# Strain normal to the plane of AlN (rock salt) as a function of biaxial strain in the (111) plane

At what biaxial strain in the (111) plane is the strain normal to the plane of AlN (rock salt) equal to -0.12 %, within 0.02 %? r2SCAN calculations in VASP give the answer. The search is limited to -1.6, -0.8, +0.8 and +1.6 %, as runs at other settings are not possible.

First run: +1.6 %, result -0.22 %.

+0.8 % comes next, because a crystal that is stretched in a plane usually gets thinner across it and the value so far is too low. It gives -0.11 %.

Close enough to the target. Search finished after two runs.